At which strain along [100] under uniaxial stress does the mean nearest-neighbour distance of La2AlInSiGe (Imm2) reach 2.7663 Å, within 0.0004 Å? We answer this with PET-OMat-S calculations in UPET 0.3.1. We can run the calculation at -1.5, -0.75, 0, +0.75 and +1.5 %, but not at any other setting.

The search begins at 0 %, which gives 2.7635 Å.

This is too low, and one run does not show which way to go. A second run at -1.5 % gives 2.7676 Å.

Drawing a straight line through the last two points gives about -1.02 %. The nearest setting we can use, -0.75 %, yields 2.7654 Å.

Neither -1.5 % nor -0.75 % meets the tolerance, although the target of 2.7663 Å lies between their results and the two settings are neighbours. The closest result is 2.7654 Å, from -0.75 %. Drawing a straight line between both results gives about -1.06 % for the target.